Calculations with UPET 0.3.1, using PET-OMat-S, are performed candidate by candidate in order to find which of 8 crystals of space group P4/mmm has a Debye temperature of 484.8 K, within 6.0 K.

Previous calculations provide the mean nearest-neighbour distance for all of the candidates. These values are given below.

```
candidate  mean nearest-neighbour distance (Å)
HfTa3C4                                   2.24
NbMo3                                     2.77
ReMoO6                                    1.89
Mn2Co5Pt                                  2.47
Ti3Ru2Mo                                  2.68
Ni3Pd                                     2.50
Ti2VSi                                    2.69
LaInN2                                    2.49
```

In earlier results for crystals of space group P4/mmm, the mean nearest-neighbour distances and Debye temperatures have mostly moved in opposite directions, a larger mean nearest-neighbour distance usually meaning a lower Debye temperature. The selection follows this pattern.

The calculation for Ni3Pd, the first candidate, yields 407.1 K. This is too low, so a crystal with a smaller mean nearest-neighbour distance is taken next: HfTa3C4, whose mean nearest-neighbour distance is 2.24 Å. It gives 536.5 K. The value lies above the target, and Mn2Co5Pt, whose mean nearest-neighbour distance of 2.47 Å is larger, is tried next. The result is 481.5 K. This crystal therefore meets the requirement, and the search is complete.